At which biaxial strain in the (001) plane does SrCl2 (fluorite) reach a static permittivity of 7.64, within 0.05? We determine this by PBEsol calculations with the unnamed code. Each run must use one of the settings -2, -1, 0, +1 and +2 %. Other settings are not available.

The first run, at 0 %, gives 7.80. Too high. To learn the direction, we make a second run at +2 %, which yields 8.48. The last step took us further from the target. Going to the other side, at -1 %, gives 7.54. The search ends without a match. The settings -1 % and 0 % are neighbours, and the target of 7.64 lies between their results, but neither result is within the tolerance. The closer of the two is -1 %, with 7.54. A straight line between the two results reaches the target at about -0.6 %.

All of the runs discussed so far are gathered below, in the order in which they were made.

```
strain (%)  static relative permittivity
0                                   7.80
2                                   8.48
-1                                  7.54
```